### Searching crystals that contain nitrogen for a chosen shear modulus

Our task is to find a crystal. It should have a shear modulus of 191.59 GPa, within 6.00 GPa. The candidates are 12 crystals that contain nitrogen, and we calculate them one by one with PET-OMat-S in UPET. The next table shows one known value per candidate. It is the volume per atom, taken from earlier calculations.

| candidate | structure | volume per atom (Å³) |
|---|---|---|
| Ga6As3P2N | P31m | 20.390 |
| TiMo2N3 | P-3m1 | 9.960 |
| ZrHf2WN4 | Cmmm | 11.362 |
| Al4B4P3N5 | Pm | 10.077 |
| W5MoN6 | P-6m2 | 10.335 |
| AlB3N4 | Amm2 | 7.136 |
| Sc3Al2InN6 | Cm | 10.837 |
| TaW5N6 | Pm | 10.479 |
| Y4Sc3AlN8 | P2/m | 12.773 |
| Ti4C3N | Pm-3m | 10.029 |
| Al4GaInN6 | Cm | 11.641 |
| GdYN2 | P-6m2 | 17.707 |

We can use earlier results for crystals that contain nitrogen. In these, a larger volume per atom usually comes with a lower shear modulus. So the volume per atom helps us choose. We start with ZrHf2WN4. The calculation gives 103.01 GPa. The result is below what we want. We turn to AlB3N4, which has a smaller volume per atom of 7.136 Å³. Its calculation gives 207.25 GPa. The value lies above the target. The next candidate should have a larger volume per atom. TiMo2N3 has 9.960 Å³, and it gives 192.27 GPa. The result for TiMo2N3 is 192.27 GPa. That lies within the tolerance. The search ends here.